## Locating a desired mean nearest-neighbour distance among crystals that contain tungsten

To find which of 11 crystals that contain tungsten has a mean nearest-neighbour distance of 2.46 Å within 0.03 Å, I calculated the candidates one by one using SIESTA at the vdW-DF-cx level.

Below, each candidate is listed with its mean atomic mass, which is already known.

```
candidate        mean atomic mass (u)
HfW3N4 (C2/m)                      98
NbW (R-3m)                        138
WSnSe4 (P2/m)                     103
TiTa4WC6 (C2/m)                    86
WMoI2N2 (P-6m2)                    94
VW2MoS8 (Pmm2)                     64
YAgW2O8 (C2/m)                     58
WSeS (P-6m2)                       98
NbW (Cmme)                        138
WSnSe4 (P-6m2)                    103
WO3 (Cmcm)                         58
```

Earlier results for crystals that contain tungsten show that those with a higher mean atomic mass mostly have a larger mean nearest-neighbour distance, and I used this to guide the choice. I began with YAgW2O8, which gave 1.92 Å. With the result too low, a higher mean atomic mass was called for, and WSnSe4 (P2/m) (103 u) came next, giving 2.59 Å. I estimated the required mean atomic mass at about 94 u with a straight line through the last two points. WMoI2N2, at 94 u, was the closest match left and gave 2.47 Å. Its value matches the target of 2.46 Å within the tolerance, so this is the crystal I was looking for.